At which share of Si replaced by Pb does the density of Si3GeSn2 (P3m1) reach 6.23 g/cm³, within 0.10 g/cm³? Calculations with PET-OMat-S in UPET answer this. The possible settings are 0, 33.3, 66.7 and 100 %. Values between them were not calculated.

The search starts at 0 %. This gives 4.21 g/cm³.

A result that is too low at an extreme setting leaves settings on one side only. The search therefore continued with 33.3 %. This run gave 5.34 g/cm³.

A linear estimate from the last two runs puts the target near 60 %. The closest setting is 66.7 %, which gives 6.18 g/cm³.

The result lies within the tolerance. No further runs were needed.